Finding a crystal with a chosen minimum direct gap among crystals of three elements

Candidates are calculated one after another until one has a minimum direct gap of 1.571 eV, within 0.100 eV. The pool holds 10 crystals of three elements. The method is LAK in VASP. The structures used here come from an earlier relaxation with r2SCAN+rVV10.

The table gives the known mean atomic mass for every candidate.

| candidate | structure | mean atomic mass (u) |
|---|---|---|
| SnSeS | P6_3mc | 76.58 |
| GeSb2Se4 | R3m | 90.29 |
| PbBi2Te4 | R-3m | 162.22 |
| CdSnO2 | P4mm | 65.78 |
| SiPb5O8 | P-1 | 85.15 |
| SnHCl2 | P2_1/c | 47.65 |
| CdPbS2 | Cm | 95.93 |
| GaBN2 | P-6m2 | 27.14 |
| WMoO6 | Pm | 46.97 |
| GeSb2Te4 | R3m | 118.08 |

This search draws on earlier results for crystals of three elements. In those, the minimum direct gap was mostly smaller when the mean atomic mass was higher. The next candidate is chosen accordingly. The search starts with PbBi2Te4. The result is 0.972 eV. The target is higher. Hence GeSb2Te4 is tried, whose mean atomic mass is lower at 118.08 u. Its value is 0.262 eV. The calculation for GeSb2Te4 did not bring the target closer. Clearly the mean atomic mass does not decide alone. The search continues. A result that is too low calls for a lower mean atomic mass. The candidate SnSeS has 76.58 u. It yields 1.638 eV. This result meets the target of 1.571 eV. The search ends with this crystal.